For Si2GeN4 (Pm), we seek the biaxial strain in the (100) plane giving a minimum direct gap of 4.11 eV, with a tolerance of 0.01 eV, from r2SCAN calculations carried out in VASP. Prior to these calculations, the structures were relaxed with PBE. Calculations are available only at -2.4, -1.6, -0.8 and 0 %.

At 0 %, the first calculation yields 4.00 eV. Starting from an extreme setting, the first run fell short of the target. With one side of the range excluded, -0.8 % was chosen next and gave 4.07 eV.

The linear estimate from the last two runs places the target near -1.26 %. We run at -1.6 %, the closest available setting, and obtain 4.11 eV. The result meets the target of 4.11 eV within the tolerance, ending the search after three runs.

All runs are collected in the table below, in the order of execution.

| strain (%) | minimum direct gap (eV) |
|---|---|
| 0 | 4.00 |
| -0.8 | 4.07 |
| -1.6 | 4.11 |